**Volume per atom of CuGe2SnO5 (P3m1) as a function of biaxial strain in the (0001) plane**

At which biaxial strain in the (0001) plane does CuGe2SnO5 (P3m1) reach a volume per atom of 14.84 Å³, within 0.01 Å³? This is determined by calculations with rev-vdW-DF2 in VASP. Calculations are available only at 0, +0.5, +1 and +1.5 %.

Run 1: 0 %, result 14.75 Å³. +0.5 % is chosen next. The value so far is too low, and stretching a crystal usually gives it more volume. The run with +0.5 % gives 14.81 Å³. Continuing in the same direction, the run at +1 % gives 14.84 Å³. The result matches 14.84 Å³ within the tolerance. The search ends after three runs.

Each run is given below, in the sequence in which it was carried out.

```
strain (%)  volume per atom (Å³)
0                          14.75
0.5                        14.81
1                          14.84
```